This search determined the thickness of a film with (110) faces at which the ionisation energy of CaTe (rock salt) equalled 4.723 eV within 0.010 eV, using HSE06 in VASP 6.6.1. The geometries used here came from an earlier relaxation with PBEsol. At no setting other than 6.7, 11.1, 15.6 and 20 Å was a run possible.

At 6.7 Å, the starting point, the result was 4.346 eV.

At the outermost setting, the first run had returned a value below the target. The search continued on the one remaining side with 11.1 Å, which gave 4.628 eV.

The result had moved toward the target without reaching it, so 15.6 Å, further in the same direction, was tried next and gave 4.722 eV.

With this value inside the tolerance, the search was complete after three runs.